# Searching crystals of two elements for a wanted elastic constant C44

Our question: which of 11 crystals of two elements has an elastic constant C44 of 124 GPa, within 4 GPa? We calculate the elastic constant C44 for one candidate at a time, with r2SCAN+rVV10 in VASP. The table below lists the volume per atom for each candidate. These values come from earlier calculations.

| candidate | volume per atom (Å³) |
|---|---|
| HgPd3 (Cu3Au type) | 16.019 |
| ScPt3 (Cu3Au type) | 15.670 |
| HgCl (I4/mmm) | 26.948 |
| ScIn3 (Cu3Au type) | 22.435 |
| SnO2 (Pa-3) | 11.045 |
| SnSb (rock salt) | 28.543 |
| SnC (zinc blende) | 16.003 |
| Al2Cu (antifluorite) | 15.620 |
| Si7Sn (I-42m) | 21.556 |
| Nb3Au (Pm-3n) | 17.858 |
| VN (rock salt) | 8.638 |

Here a rule from crystals of two elements helps. As the volume per atom goes up, the elastic constant C44 mostly goes down in these crystals. We choose accordingly.

Our first calculation is for HgCl. It gives 9 GPa. Since the value is too low, a crystal with a smaller volume per atom is chosen next. This is SnO2, with 11.045 Å³, and it gives 124 GPa. So this is the crystal that matches the target of 124 GPa. The search ends.